For PbS (rock salt), the pressure is varied until the band gap comes within 0.01 eV of 0.26 eV. All runs use PBEsol in the unnamed plane-wave code. Calculations can be run at -2, -1, 0, 0.9 and 2.1 GPa and at no other settings.

The first run, at -2 GPa, gives 0.33 eV. The first run sat at the edge of the available settings. It came out too high. Settings on only one side are left to try. The run with -1 GPa gives 0.26 eV. That is within the allowed distance from 0.26 eV. The search is complete.